The mean nearest-neighbour distance of VWSi4 (C2/m) and the strain along [010] under uniaxial stress needed to hit the target

To see where the mean nearest-neighbour distance of VWSi4 (C2/m) comes to 2.5632 Å within 0.0007 Å, I varied the strain along [010] under uniaxial stress and calculated each case with PBEsol in Quantum ESPRESSO. Any run I do has to be at one of 0, +1, +2 and +3 %, as no other settings are possible.

I began with 0 %, which gave 2.5539 Å.

The last result was too low, and since stretching a crystal usually moves its atoms apart, +1 % was the sensible next setting. That run gave 2.5587 Å.

From a linear estimate based on the last two results, the target should lie near +1.9 %. I ran the closest available setting, +2 %, and got 2.5634 Å.

Close enough to the target, so I stopped here.